This section asks which biaxial strain in the (0001) plane gives GaAlN2 (P3m1) a strain normal to the plane of 1.0 %, within 0.1 %. Each run is a PBEsol calculation in VASP. The calculations are limited to a fixed set of settings, namely -2, -1, +1 and +2 %.

A first calculation at +2 % yields -1.0 %.

It is well established that a crystal that is stretched in a plane usually gets thinner across it. With the current value too low, the sensible next choice is +1 %, and it yields -0.5 %.

A linear estimate from the last two results puts the target near -2.0 %. We therefore run at -2 %, the closest available setting, and obtain 1.0 %.

This is close enough to the target of 1.0 %, within the tolerance, and the search ends after three runs.

The runs discussed so far are gathered below, listed in the sequence in which they were done.

```
strain (%)  normal strain (%)
2                        -1.0
1                        -0.5
-2                        1.0
```